**A target minimum direct gap among crystals of space group Amm2 that contain arsenic**

We calculate the minimum direct gap of 12 crystals of space group Amm2 that contain arsenic one by one with PBEsol in VASP until one reaches 1.15 eV within 0.04 eV. The table below collects the volume per atom of every candidate from earlier calculations.

<table>
<tr><th>candidate</th><th>volume per atom (Å³)</th></tr>
<tr><td>Al4SbAs2P</td><td>23.784</td></tr>
<tr><td>Al3InSb2As2</td><td>27.236</td></tr>
<tr><td>Al3GaSb2As2</td><td>25.903</td></tr>
<tr><td>GaAl3As4</td><td>22.871</td></tr>
<tr><td>Ga8As5P3</td><td>21.653</td></tr>
<tr><td>B8SbAsP6</td><td>12.473</td></tr>
<tr><td>AlGa2InAs4</td><td>24.091</td></tr>
<tr><td>MgSiAs2O8</td><td>11.349</td></tr>
<tr><td>Ga4As3P</td><td>21.994</td></tr>
<tr><td>Al8As5P3</td><td>21.960</td></tr>
<tr><td>VPb2AsO6</td><td>15.373</td></tr>
<tr><td>Al3BAs4</td><td>20.509</td></tr>
</table>

Earlier results establish a rule that holds for crystals of space group Amm2 that contain arsenic: as the volume per atom rises, the minimum direct gap mostly falls. This rule steers the search.

We calculate Al3BAs4 first and obtain 0.40 eV.

The result is too low. A smaller volume per atom points to B8SbAsP6, with 12.473 Å³, and the calculation gives 1.06 eV.

A straight line through the last two results crosses the target at a volume per atom near 11.377 Å³. We therefore calculate MgSiAs2O8, whose volume per atom of 11.349 Å³ is closest, and get 2.16 eV.

After three runs, the search ends without a match. The results so far and the rule that guides the search place the wanted crystal at a volume per atom between 11.349 Å³ and 12.473 Å³, yet none of the untried candidates falls in this range. The closest result is that of B8SbAsP6, at 1.06 eV.